Search over biaxial strain in the (001) plane for a target minimum direct gap in MgSn3O4 (Amm2)

Sought here is the biaxial strain in the (001) plane that gives MgSn3O4 (Amm2) a minimum direct gap of 2.492 eV within 0.009 eV. The values come from LAK in VASP. Prior to these calculations, PBE+D3(BJ) was used to relax the structures. At settings other than -0.8, 0, +0.8 and +1.6 %, no runs can be done.

Starting at 0 % yields 2.563 eV. That is too high, and one run does not show which way to go, so a second run follows at −0.8 %. It gives 2.607 eV. From the last two results, a straight line suggests roughly +1.29 %. The nearest choice is +1.6 %, which gives 2.426 eV. Following a straight line through the last two runs leads to about +0.72 %. At +0.8 %, nearest to that, the result is 2.491 eV. This falls within the tolerance, so the search for 2.492 eV ends with four runs.